The goal is a volume per atom of 11.41 Å³ for Mg2SiGeN4 (Pc), give or take 0.02 Å³. The question is what biaxial strain in the (010) plane gets there. We use MACE-MPA-0 calculations in MACE to find out. Runs were possible at a fixed set of settings only. These were -0.75, 0, +0.75 and +1.5 %.

A first calculation at 0 % gives 11.51 Å³. The current value is too high. Here the physics helps, since stretching a crystal usually gives it more volume. The next setting is therefore −0.75 %. It gives 11.40 Å³. This is close enough to the target of 11.41 Å³. The search stops after two runs.